### Finding the biaxial strain in the (010) plane at which TaNbP2 (Imm2) reaches a set maximum zone-centre phonon frequency without LO shift

Target: a maximum zone-centre phonon frequency without LO shift of 406 cm⁻¹ for TaNbP2 (Imm2), with a tolerance of 1 cm⁻¹. The setting to vary is the biaxial strain in the (010) plane, and the calculations use PBEsol in VASP 6.6.1. The settings available for the runs are -3, -2, -1 and 0 %, and no others.

At 0 %, the first result is 400 cm⁻¹. The value from the first run, made at the extreme setting, is too low. With only one direction left, we take −1 % next. The result is 406 cm⁻¹. The result matches the target within the tolerance, so we stop here.